The biaxial strain in the (100) plane that gives Hf2SiGeO8 (I-4) a chosen mean nearest-neighbour distance

The task is to find the biaxial strain in the (100) plane that brings the mean nearest-neighbour distance of Hf2SiGeO8 (I-4) to 1.8006 Å, within 0.0006 Å. Each run uses MACE-MPA-0 in MACE. Only the settings -2, -1, 0, +1 and +2 % are available for this search.

The first run, at +1 %, gives 1.8031 Å.

The value so far is too high. Since stretching a crystal usually moves its atoms apart, the search moves to 0 %, which gives 1.8005 Å.

With this result inside the tolerance, the search concludes after two runs.

The runs, interpolated, reach exactly 1.8006 Å at about +0.04 %.